The question addressed here is which of 11 crystals that contain sulfur reaches a minimum direct gap of 2.45 eV, allowing a deviation of 0.10 eV. Candidates were calculated singly with WC in GPAW. For each candidate, the formation energy has already been calculated. These values are collected below.

```
candidate   structure  formation energy (eV/atom)
ZnAl2S4        spinel                      -1.090
Sr3SO2          P-3m1                      -2.517
Be3CdSe3S         R3m                      -0.732
AgGaS2           P3m1                      -0.422
Be3CdS4          P3m1                      -0.902
Ga2TeS2        I4_1md                      -0.563
KPH2SO3            Cm                      -1.548
Cd3HgSe2S2       P3m1                      -0.489
BeCd2HgS4        Pmm2                      -0.600
Pb3TeSeS         P3m1                      -0.473
Mg2SeS           R-3m                      -1.391
```

Within crystals that contain sulfur, the formation energy and the minimum direct gap have mostly moved in opposite directions in earlier results, those with a higher formation energy having a smaller minimum direct gap. The next candidate is chosen accordingly.

The value obtained for Be3CdS4, the starting candidate, is 1.97 eV. The next candidate is ZnAl2S4, selected for its lower formation energy of -1.090 eV/atom, since the previous value was too low. Its result is 2.39 eV. This crystal meets the target within the tolerance and is the one sought.